At which biaxial strain in the (100) plane does Si2GeN4 (Pm) have a minimum direct gap of 3.36 eV, within 0.01 eV? Calculations with PBE in VASP provide the answer. Runs exist for -1.5, -0.75, 0, +0.75 and +1.5 % and for no other settings, so the question has to be answered on this grid.

The search begins at 0 %, where the value is 3.54 eV. Too high, then. To learn which way to go, a second run is made at -1.5 %, and it gives 3.65 eV. We moved away from the target, so we turn round and try +0.75 %, on the other side, which gives 3.46 eV. From a straight line through the two latest points, the target should lie near +1.93 %. The closest setting available, +1.5 %, yields 3.36 eV. This is within the tolerance of the target, so the search ends here.